Candidates: 13 crystals of space group R-3m. Wanted: a bulk modulus of 36 GPa, allowing 9 GPa. Each is calculated in turn with PBEsol in the unnamed code. The candidates and their mean nearest-neighbour distances, known from earlier runs:

```
candidate  mean nearest-neighbour distance (Å)
VSiO2                                     1.85
Sc2GeTe                                   2.77
Nb2W3                                     2.74
Ge5SnN8                                   1.94
TaSiGe2                                   2.57
Cu5Pt3                                    2.61
V2AlC                                     2.19
Na4PdPt                                   2.91
Rb4PdPt                                   3.37
NaBiSe2                                   2.96
Ti2GaC                                    2.27
ScZrN2                                    2.25
K4PdPt                                    3.25
```

Past results for crystals of space group R-3m: where the mean nearest-neighbour distance is larger, the bulk modulus is mostly lower. Choosing candidates on that basis.

1. Run 1: Rb4PdPt, with a bulk modulus of 13 GPa.
2. Result below target. Next candidate K4PdPt, whose mean nearest-neighbour distance of 3.25 Å is smaller. It gives 14 GPa.
3. That is below the target. Moved to a smaller mean nearest-neighbour distance with NaBiSe2, at 2.96 Å. Result: 38 GPa.

Match found: this is the crystal that was looked for. Search closed.